The task is to find, among 11 crystals of space group Pnnm, a crystal whose density is 4.03 g/cm³ to within 0.30 g/cm³. I run PBEsol calculations in the unnamed code for one candidate after another.

I do not need to calculate the mean atomic mass. It is known for all candidates and listed here.

```
candidate,mean atomic mass (u)
CaBr2,67
SrCl2,53
CaCl2,37
Ta2C,125
CaI2,98
ZrMoN2,54
MgCl2,32
Ti2CN,30
AlS,30
CoTe2,105
NbMoN2,54
```

For crystals of space group Pnnm, earlier results suggest that the density is mostly higher where the mean atomic mass is higher. I let this guide the search.

1. My first calculation is for Ta2C, and it gives 15.26 g/cm³.
2. To bring the value down, I go to a crystal with a lower mean atomic mass: MgCl2 (32 u). It gives 2.46 g/cm³.
3. Fitting a straight line through the two latest results, I estimate a mean atomic mass of about 43 u. No remaining crystal is closer than CaCl2, with 37 u, which gives 2.25 g/cm³.
4. With CaCl2 the value moved the wrong way, which shows that the mean atomic mass is not the only thing that matters. The search goes on. To bring the value up, I go to a crystal with a higher mean atomic mass: SrCl2 (53 u). It gives 2.70 g/cm³.
5. A linear estimate based on the last two results points to a mean atomic mass of about 100 u. With 98 u, CaI2 is the closest candidate left. It gives 4.09 g/cm³.

This is the crystal I was looking for, so the search ends here.